The target was a Young's modulus of 395.80 GPa, within 10.00 GPa, among 12 crystals of space group Pmm2. Calculations used PET-OMat-S in UPET 0.3.1, one candidate at a time.

Each candidate's volume per atom, as obtained in earlier calculations, is given in the following table.

<table>
<tr><th>candidate</th><th>volume per atom (Å³)</th></tr>
<tr><td>Ga5InP6</td><td>21.725</td></tr>
<tr><td>TiNb3N4</td><td>10.627</td></tr>
<tr><td>MgMnTeSe</td><td>29.519</td></tr>
<tr><td>Fe2CoNi3Pt2</td><td>12.384</td></tr>
<tr><td>TiGa2InSb4</td><td>32.192</td></tr>
<tr><td>Ti2Ni3PdSi2</td><td>12.866</td></tr>
<tr><td>Zr2HfMoO8</td><td>11.117</td></tr>
<tr><td>In6Sb5P</td><td>34.681</td></tr>
<tr><td>Nb3Co2NiRu6</td><td>13.998</td></tr>
<tr><td>Ta3NbP4</td><td>16.010</td></tr>
<tr><td>NiPdSiGe</td><td>13.869</td></tr>
<tr><td>Al6Sb3As2P</td><td>26.161</td></tr>
</table>

Among crystals of space group Pmm2, a larger volume per atom had mostly gone with a lower Young's modulus in earlier results. The search used this as a guide, within crystals of space group Pmm2 only. The first calculation, for MgMnTeSe, returned 33.82 GPa. Since the value fell short of the target, TiNb3N4 was chosen for its smaller volume per atom of 10.627 Å³. Its result was 394.29 GPa. This crystal met the target, so the search stopped here.